Search for the biaxial strain in the (0001) plane that brings the in-plane stress of Si2Ge2PbC (P3m1) to 2.0 GPa, within 0.2 GPa. The values are calculated with rVV10 in the unnamed plane-wave code. The calculations can be done at -1.6, -0.8, +0.8 and +1.6 % and at no other setting.

At +1.6 %, the first run gives 2.5 GPa.

Because more stretching needs more tensile stress and the current value is too high, the next setting to try is +0.8 %. This yields 1.3 GPa.

No setting meets the tolerance. +0.8 % and +1.6 % are neighbouring settings. The target 2.0 GPa lies between their results, but neither result is close enough. The closer one is +1.6 %, with 2.5 GPa. A straight line between the two results reaches the target at about +1.27 %.